Among 15 crystals that contain aluminium, one with a Debye temperature of 343.55 K, within 20.00 K, is sought. The Debye temperature is obtained with PET-OMAD-S in UPET, one candidate per run. For each candidate, the mean nearest-neighbour distance from earlier calculations is given below.

```json
[
  {"candidate": "Al3Ga3InAs7 (Cm)", "mean nearest-neighbour distance (Å)": 2.465},
  {"candidate": "HfAlCu2 (Heusler)", "mean nearest-neighbour distance (Å)": 2.658},
  {"candidate": "AlGa3In8P12 (P1)", "mean nearest-neighbour distance (Å)": 2.438},
  {"candidate": "AlNi (Pmmn)", "mean nearest-neighbour distance (Å)": 2.460},
  {"candidate": "AlIn4Sb5 (I-4m2)", "mean nearest-neighbour distance (Å)": 2.777},
  {"candidate": "Al8Bi2Sb3As3 (Fmm2)", "mean nearest-neighbour distance (Å)": 2.554},
  {"candidate": "AlIn3Sb4 (I-42m)", "mean nearest-neighbour distance (Å)": 2.728},
  {"candidate": "AlBO3 (R-3c)", "mean nearest-neighbour distance (Å)": 1.491},
  {"candidate": "AlGa2In2P5 (R3m)", "mean nearest-neighbour distance (Å)": 2.405},
  {"candidate": "Al2InN3 (P3m1)", "mean nearest-neighbour distance (Å)": 1.925},
  {"candidate": "Sc2AlIn2N5 (R3m)", "mean nearest-neighbour distance (Å)": 2.212},
  {"candidate": "Al3InP4 (R3m)", "mean nearest-neighbour distance (Å)": 2.384},
  {"candidate": "Ta2NbAl2W3 (C2)", "mean nearest-neighbour distance (Å)": 2.588},
  {"candidate": "AlGa2SbAs2 (I-4m2)", "mean nearest-neighbour distance (Å)": 2.500},
  {"candidate": "Al5As3P2 (Cm)", "mean nearest-neighbour distance (Å)": 2.396}
]
```

The candidates are crystals that contain aluminium. For such crystals that contain aluminium, earlier results link a larger mean nearest-neighbour distance with a lower Debye temperature in most cases. The choice relies on this link. Al8Bi2Sb3As3 is calculated first and gives 269.98 K. Below target. Next is AlGa3In8P12, chosen for its smaller mean nearest-neighbour distance (2.438 Å), with the result 315.47 K. On a linear estimate, the target corresponds to a mean nearest-neighbour distance of about 2.366 Å. Among the candidates not yet tried, Al3InP4 is closest with 2.384 Å. Its result is 417.62 K. Since the value is above the target, a crystal with a larger mean nearest-neighbour distance is chosen next. This is AlGa2In2P5 (2.405 Å), which gives 350.97 K. The value falls inside the tolerance. This is the crystal the search was for.